This search determined the pressure at which the minimum direct gap of CuBiF4 (R-3m) equalled 0.921 eV within 0.010 eV, using WC in GPAW. Structural relaxation had been carried out earlier with a different method, r2SCAN. Calculations could be carried out only at 0, 2.5, 5, 7.5 and 10 GPa.

Starting at 0 GPa, the calculation returned 0.833 eV.

The first run, at an extreme setting, had fallen short of the target. With only one direction open, 2.5 GPa came next. Its result was 0.915 eV. This lay within the tolerance, and no further settings were tried.